# Determination of the biaxial strain in the (0001) plane that gives HfSeS (P3m1) a specified band gap

The objective is a band gap of 0.45 eV for HfSeS (P3m1), to within 0.03 eV, by adjusting the biaxial strain in the (0001) plane. Each run is an r2SCAN+rVV10 calculation in VASP. Structural relaxation was carried out in advance with PBE+D3(BJ), not with the method used for the values reported here. Calculations are available only at the following settings: -3.6, -2.4, -1.2 and 0 %.

The starting point is -3.6 %. The result there is 0.22 eV. The first run, at the extreme setting, fell short of the target. The search is thus confined to one side, and the next run, at -2.4 %, gives 0.45 eV. This satisfies the tolerance, and the search is concluded.